# A step-by-step search among crystals that contain oxygen for a target longitudinal speed of sound

Here is our question. Which of 9 crystals that contain oxygen has a longitudinal speed of sound of 2.50 km/s, within 0.20 km/s? We calculate the longitudinal speed of sound for one candidate at a time, using rVV10 in the unnamed code. Here is a table of the volume per atom for all candidates. The values come from earlier calculations.

```
candidate  structure  volume per atom (Å³)
SnO             Pnma                  19.8
Cu2C2SN2O         Pm                  16.1
BiSbAs2O8         Pm                  15.1
Nb2O5           C2/m                  14.4
Ag2C2SN2O         Pm                  17.4
La2MnCdO6        R-3                  13.3
ZnWO4           P2/c                  11.4
Ba2TiRuO6     P4/mmm                  13.2
V2O5             P-1                  13.2
```

Here is a useful pattern from earlier results. Among crystals that contain oxygen, the longitudinal speed of sound is mostly lower when the volume per atom is larger. This guides the search.

The search starts at Nb2O5. There the longitudinal speed of sound is 7.09 km/s. The value lies above the target. The next candidate should have a larger volume per atom. SnO has 19.8 Å³, and it gives 2.50 km/s. That is a match. The crystal meets the target of 2.50 km/s, and the search ends after two runs.